The question is which of 9 crystals that contain cobalt has a density of 6.288 g/cm³, within 0.400 g/cm³. The density is calculated for one candidate at a time, with PBE in the unnamed code. The mean atomic mass of all candidates is already available. It is listed below.

```
candidate    structure  mean atomic mass (u)
GaFe2Co         P4/mmm                    60
Mn3Fe2CoPt2       C2/m                    91
Co2Ir2C         P4/mmm                   103
ZrVCo2Si2       Pmn2_1                    53
CoIrSiGe          P2_1                    88
Co3NiPt4         Im-3m                   127
Co2NiRuSi8        P2/m                    42
Na2FeCoF6         C2/m                    27
Co2NiCu3Ir2         P2                    94
```

Earlier results for crystals that contain cobalt show a pattern. Those with a higher mean atomic mass mostly have a higher density. This guides our choice among them.

The search begins with Co3NiPt4, which gives 15.407 g/cm³. This result is too high. A crystal with a lower mean atomic mass is tried next. That is ZrVCo2Si2, with a mean atomic mass of 53 u. It gives 6.503 g/cm³. The value meets the target of 6.288 g/cm³. The search ends with this crystal.